Our goal is a formation energy of -1.171 eV/atom, within 0.050 eV/atom, and the candidates are 12 crystals that contain tantalum. Each is calculated separately with r2SCAN using VASP. Earlier calculations give the mean nearest-neighbour distance of each candidate, and these values are listed in the table below.

| candidate | structure | mean nearest-neighbour distance (Å) |
|---|---|---|
| Ti2TaNbCu4 | P4/mmm | 2.6579 |
| HfTi6TaSi8 | Pmm2 | 2.6215 |
| Ta3Nb5N8 | P3m1 | 2.2267 |
| TiTaCo3Ru3 | P-4m2 | 2.6170 |
| TiTaCo9W | P3m1 | 2.5039 |
| Ta2NbCN2 | Pm | 2.0912 |
| TiTa3C2 | C2/m | 2.1767 |
| HfTa2C3 | P2/m | 2.2475 |
| TaNbV2Ni12 | Fmm2 | 2.4596 |
| TaVN2 | P4/mmm | 2.1408 |
| ZrTa5CN5 | P3m1 | 2.2000 |
| TaNbRu6 | P4/mmm | 2.7378 |

Among crystals that contain tantalum, a larger mean nearest-neighbour distance has mostly gone together with a higher formation energy in earlier results, and the search uses this to decide which candidate to try.

1. Taking TaNbRu6 first, we obtain -0.176 eV/atom.
2. Being above the target, the result points toward a smaller mean nearest-neighbour distance, so we calculate HfTa2C3 (2.2475 Å) and find -0.903 eV/atom.
3. Since the value lies above the target, we turn to a crystal with a smaller mean nearest-neighbour distance, namely TaVN2 with 2.1408 Å, and obtain -1.199 eV/atom.

This crystal is therefore the one the search was looking for.